## Finding a crystal with a set elastic constant C12 among crystals of space group I-4m2 that contain phosphorus

Candidates: 9 crystals of space group I-4m2 that contain phosphorus. Wanted: an elastic constant C12 of 34.63 GPa, allowing 0.30 GPa. Each is calculated in turn with PBEsol in the unnamed plane-wave code.

Previously calculated formation energy per candidate:

| candidate | formation energy (eV/atom) |
|---|---|
| In5Bi2P3 | -0.032 |
| Al2In3P5 | -0.341 |
| AlIn4As3P2 | -0.240 |
| Ga2CuPS2 | -0.534 |
| In5Sb2P3 | -0.109 |
| Ga2CuPSe2 | -0.430 |
| GaIn2As2P | -0.224 |
| In5As2P3 | -0.199 |
| In3AsP2 | -0.198 |

Guide for the search: among crystals of space group I-4m2 that contain phosphorus, the formation energy and the elastic constant C12 have mostly moved in opposite directions in earlier results, a higher formation energy going with a lower elastic constant C12.

First candidate: Ga2CuPS2, elastic constant C12 37.88 GPa. That is above the target. Moved to a higher formation energy with Ga2CuPSe2, at -0.430 eV/atom. Result: 34.63 GPa. Search finished with Ga2CuPSe2, at 34.63 GPa, after two runs.